Finding the share of S replaced by Se that gives ZrTiS6 (Pm) a desired formation energy

The question addressed here is at which share of S replaced by Se the formation energy of ZrTiS6 (Pm) reaches -0.9556 eV/atom, within 0.0200 eV/atom, and it is answered by rVV10 calculations in the unnamed code. Calculations are available only at 0, 33.3, 50, 83.3 and 100 %, so the answer can be given only in terms of these settings.

The first run, at 50 %, gives -1.0652 eV/atom. The result falls short of the target, and because one run gives no indication of direction, a second run at 0 % is needed. It returns -1.2472 eV/atom. A linear estimate based on the last two runs puts the target near 80 %. Since the closest setting available is 83.3 %, the run is made there, with a result of -0.9428 eV/atom. No further calculation is required, as this result already lies within the tolerance.

For reference, the table that follows lists every run discussed so far, arranged in the sequence in which it was performed.

\begin{tabular}{lr}
\hline
share replaced (\%) & formation energy (eV/atom) \\
\hline
50 & -1.0652 \\
0 & -1.2472 \\
83.3 & -0.9428 \\
\hline
\end{tabular}